I look for a mean nearest-neighbour distance of 1.96 Å, within 0.04 Å, among 12 crystals that contain magnesium. Each candidate is calculated separately with PET-OMat-S+D3(BJ) in UPET 0.3.1.

Known mean atomic mass for all candidates:

```json
[
  {"candidate": "Mg2As2O7 (C2/m)", "mean atomic mass (u)": 28},
  {"candidate": "RbMgF3 (cubic perovskite)", "mean atomic mass (u)": 33},
  {"candidate": "MgZn3O4 (Cm)", "mean atomic mass (u)": 36},
  {"candidate": "MgZn3Sn2Se6 (P31m)", "mean atomic mass (u)": 78},
  {"candidate": "Mg2IBr3 (P3m1)", "mean atomic mass (u)": 69},
  {"candidate": "MgZnIn4O8 (F-43m)", "mean atomic mass (u)": 48},
  {"candidate": "MgVO3 (Cmcm)", "mean atomic mass (u)": 25},
  {"candidate": "MgGeSb2 (Pna2_1)", "mean atomic mass (u)": 85},
  {"candidate": "MgZn3Te4 (P-43m)", "mean atomic mass (u)": 91},
  {"candidate": "Mg2Zn2SiGeO8 (Cm)", "mean atomic mass (u)": 29},
  {"candidate": "NaLaMg4Sb4 (P2/m)", "mean atomic mass (u)": 75},
  {"candidate": "MgF2 (rutile)", "mean atomic mass (u)": 21}
]
```

Among crystals that contain magnesium, a higher mean atomic mass has mostly gone with a larger mean nearest-neighbour distance in earlier results. This guides my choice. Starting with MgZn3Te4: 2.66 Å. The result is above the target, so the next pick has a lower mean atomic mass. That is MgZnIn4O8, with 48 u, and it gives 2.08 Å. The last two results, joined by a straight line, point to a mean atomic mass of about 39 u. I pick MgZn3O4, at 36 u, and get 1.98 Å. This crystal fits, which ends the search.